Among 10 crystals of space group P3m1, the aim is to find one with a transverse speed of sound of 2.689 km/s, within 0.100 km/s, calculating one candidate at a time with PBEsol in VASP. Earlier calculations give the mean nearest-neighbour distance of each candidate, as listed below.

```
candidate	mean nearest-neighbour distance (Å)
Al5GaAs3P3	2.39
WSiC2	1.93
Ga2BAs3	2.26
Si11Ge	2.36
AlIn2Sb2P	2.59
B8P7N	1.83
InCuAg2	2.74
MgCdSnS3	2.69
ScCuS2	2.32
ZrTa3Al2C2	2.35
```

The choice of the next candidate draws on earlier results for crystals of space group P3m1: there, a larger mean nearest-neighbour distance mostly accompanies a lower transverse speed of sound. Starting with Al5GaAs3P3, the calculation gives 3.596 km/s. To bring the value down, the next candidate is MgCdSnS3, whose mean nearest-neighbour distance is larger at 2.69 Å. The result is 2.647 km/s. The tolerance is satisfied, which identifies this crystal as the one the search was looking for.